Screening crystals of three elements by mean nearest-neighbour distance

Which of 13 crystals of three elements has a mean nearest-neighbour distance of 1.76 Å, within 0.03 Å? This is found by calculations with PBEsol in VASP, one candidate at a time. The candidates are listed below, with their known mean atomic mass.

| candidate | structure | mean atomic mass (u) |
|---|---|---|
| CsZn4As3 | P4/mmm | 77.40 |
| FeWO4 | P2/c | 50.61 |
| NbSnC2 | P-4m2 | 58.91 |
| SrCaF4 | R-3m | 33.95 |
| Mg3Zn2O5 | I4/mmm | 28.37 |
| Al8Cu3Rh | C2 | 42.45 |
| FeCuO2 | C2/m | 37.85 |
| Ca2SiO4 | P6_3mc | 24.61 |
| Li2MoF6 | P4_2/mnm | 24.87 |
| NbAlN2 | P-6 | 36.98 |
| Re3Bi2S3 | P-62m | 134.10 |
| La2S2O | Pnma | 71.59 |
| Ti3MoSi8 | C222 | 38.69 |

It has been found for crystals of three elements that, where the mean atomic mass is higher, the mean nearest-neighbour distance is mostly larger as well. This guides the search. A first calculation is made for FeWO4. It gives 1.90 Å. The result is too high. A lower mean atomic mass is therefore sought. NbAlN2 is chosen (36.98 u), and it gives 1.97 Å. The result for NbAlN2 does not follow the rule of thumb. It is further from the target. More than the mean atomic mass must matter. The search continues. To bring the value down, Ca2SiO4 is taken next, with a lower mean atomic mass of 24.61 u. It gives 1.77 Å. The crystal sought has therefore been found.